For Lu (fcc), the volume per atom giving a pressure of -4.6 GPa (within 0.5 GPa) is determined by LDA calculations in the unnamed plane-wave code. Results can be obtained for 22.547, 25.563, 26.647, 27.672 and 28.697 Å³, but not for intermediate or other settings.

At 22.547 Å³, the first run yields 8.4 GPa. As the value is too high and a smaller volume means a higher pressure, the next run uses 25.563 Å³. The result is 0.0 GPa. A straight line through the two latest results meets the target near 27.2 Å³, so 27.672 Å³ is run next. It gives -3.5 GPa. By linear estimate from the last two runs, the target lies at about 28.3 Å³. The run at 28.697 Å³, the nearest setting available, gives -4.8 GPa. This is within tolerance of the target, -4.6 GPa, and the search ends after four runs.